The strain along [1-100] under uniaxial stress at which GaSe (P6_3/mmc) reaches a target mean nearest-neighbour distance

At which strain along [1-100] under uniaxial stress does the mean nearest-neighbour distance of GaSe (P6_3/mmc) come to 2.4953 Å, within 0.0004 Å? We determine this with rVV10 in the unnamed plane-wave code. The available settings are -1.5, -0.75, 0, +0.75 and +1.5 %, and no others.

The first run, at -1.5 %, gives 2.4882 Å. The value so far is too low. Since stretching a crystal usually moves its atoms apart, the next run moves to 0 %, which gives 2.4956 Å. The value falls within the tolerance, and the search concludes here. For exactly 2.4953 Å, interpolation between the runs suggests about -0.061 %.